Here we look for a pressure that brings the effective electron mass of LiF (rock salt) to 1.014 mₑ. The tolerance is 0.005 mₑ. The runs use GLLB-SC in GPAW 26.7.0. Before these calculations, the structures had been relaxed with r2SCAN. Keep the available settings in mind. They are 0, 5, 10 and 20 GPa, and nothing in between.

The first run, at 5 GPa, gives 0.939 mₑ.

The result is too low. To see which way to go, we need a second run. At 10 GPa we get 0.966 mₑ.

A straight line through the last two runs reaches the target at about 18.9 GPa. The nearest available setting is 20 GPa. It gives 1.014 mₑ.

Good, that is within the tolerance. No more runs are needed.